Finding the thickness of a film with (110) faces that gives AlCo (CsCl type) a chosen density of states near the Fermi level

The aim is to find the thickness of a film with (110) faces at which the density of states near the Fermi level of AlCo (CsCl type) reaches 1.346 states/eV per atom, within 0.040 states/eV per atom. Calculations with PBEsol in GPAW answer this. The crystal structures had been relaxed with PBE before these calculations. Runs could be carried out at 4, 10.1, 16.2 and 22.2 Å and at no other setting.

At 10.1 Å, the result is 0.595 states/eV per atom. The first value falls below the target. A second run at 16.2 Å is needed to find the direction, and it gives 0.489 states/eV per atom.

The change led away from the target. Reversing direction, the next run is at 4 Å. It gives 1.340 states/eV per atom. This value is within the tolerance. The search ends after three runs.